Searching crystals that contain tin for a given band gap

A band gap of 1.53 eV, to within 0.10 eV, is wanted from among 14 crystals that contain tin. The band gap is worked out in GPAW with PBE, one crystal at a time. Crystal structures were relaxed with LDA before these calculations.

The candidates, with their known mean atomic mass:

```json
[
  {"candidate": "Li6Zn2Ir6GeSn (Fmm2)", "mean atomic mass (u)": 95},
  {"candidate": "Mn2Al2SnPb (P4mm)", "mean atomic mass (u)": 82},
  {"candidate": "Hf3SnO8 (Pmm2)", "mean atomic mass (u)": 65},
  {"candidate": "SnAs2O7 (P2_1/c)", "mean atomic mass (u)": 38},
  {"candidate": "TiSnPb2O6 (P4mm)", "mean atomic mass (u)": 68},
  {"candidate": "Sn4SeS7 (R3m)", "mean atomic mass (u)": 65},
  {"candidate": "TiSnPb2O6 (P4/mmm)", "mean atomic mass (u)": 68},
  {"candidate": "SnPbTe2 (R-3m)", "mean atomic mass (u)": 145},
  {"candidate": "MgSnO3 (R-3)", "mean atomic mass (u)": 38},
  {"candidate": "Hf3GeSn4N8 (Pm)", "mean atomic mass (u)": 75},
  {"candidate": "SnO2 (Pbcn)", "mean atomic mass (u)": 50},
  {"candidate": "ZrTiSn2S2O4 (I4mm)", "mean atomic mass (u)": 50},
  {"candidate": "Si2Ge2SnC (P3m1)", "mean atomic mass (u)": 55},
  {"candidate": "CoNiSn4 (R-3m)", "mean atomic mass (u)": 99}
]
```

In earlier results for crystals that contain tin, the band gap was mostly smaller where the mean atomic mass was higher. This rule, limited to crystals that contain tin, informs the selection.

The search starts with Si2Ge2SnC, whose band gap comes out at 0.00 eV.

That is too low, so next comes a crystal with a lower mean atomic mass: SnAs2O7, at 38 u. It gives 2.05 eV.

Since the value is too high, SnO2 is chosen for its higher mean atomic mass of 50 u. Its result is 1.59 eV.

That result meets the target of 1.53 eV, and the search stops after three runs.